AgGaS2 (I-42d): density against strain along [100] under uniaxial stress

For AgGaS2 (I-42d), the density should be 4.413 g/cm³, within 0.002 g/cm³. Which strain along [100] under uniaxial stress gives this? SOGGA11 calculations in VASP are used to find out. The available settings are 0, +1, +2 and +3 %, and no others.

At 0 %, the first run gives 4.537 g/cm³. The current value is too high. Physics tells us that stretching a crystal usually lowers its density. This points to +2 %, which gives 4.406 g/cm³. One result at 0 % and one at +2 % lie on either side of the target. So we run at +1 %. The result is 4.412 g/cm³. The result is close enough to 4.413 g/cm³. The search ends after three runs.